## Adjusting the share of Ag replaced by Li to set the density of Ag2PtH2 (Immm)

To determine at which share of Ag replaced by Li the density of Ag2PtH2 (Immm) comes to 11.31 g/cm³ (within 0.20 g/cm³), we performed a series of LDA calculations with SIESTA 5.4.2. Runs can be carried out only at 0, 25, 50 and 100 %, with no intermediate settings.

We began at 100 %, which yields 7.61 g/cm³. With the first run placed at one end of the range of settings and its result too low, all remaining candidates lie on a single side. Among them, 25 % comes next, and it gives 11.22 g/cm³. This agrees with the target of 11.31 g/cm³ within the tolerance, and the search therefore ends here.